Which of 12 crystals of space group Pm that contain phosphorus has a minimum direct gap of 0.946 eV, within 0.030 eV? The minimum direct gap is calculated for one candidate at a time with LDA in VASP 6.6.1.

The table below summarises the formation energy for each candidate, taken from earlier calculations.

```
candidate   formation energy (eV/atom)
Ga2AsP                         -0.3618
GaIn5P6                        -0.2369
In7BAs2P6                      -0.1095
Al2In2As3P                     -0.3467
GaIn7As2P6                     -0.2250
AlGaSbP                        -0.2724
AlGaAsP                        -0.4426
AlIn7As2P6                     -0.2496
Al2InBP4                       -0.2908
AlGa2InP4                      -0.3900
YAlGa2P4                       -0.5020
AlInAsP                        -0.3457
```

For crystals of space group Pm that contain phosphorus, earlier results suggest that the formation energy and the minimum direct gap mostly move in opposite directions. Candidates with a higher formation energy are therefore expected to have a smaller minimum direct gap.

The first run is for AlGaAsP and gives 1.298 eV. The result lies above the target, which points to a higher formation energy. The next candidate is AlInAsP, with -0.3457 eV/atom, and it gives 0.963 eV. With this the search is complete. This crystal meets the target of 0.946 eV within the tolerance.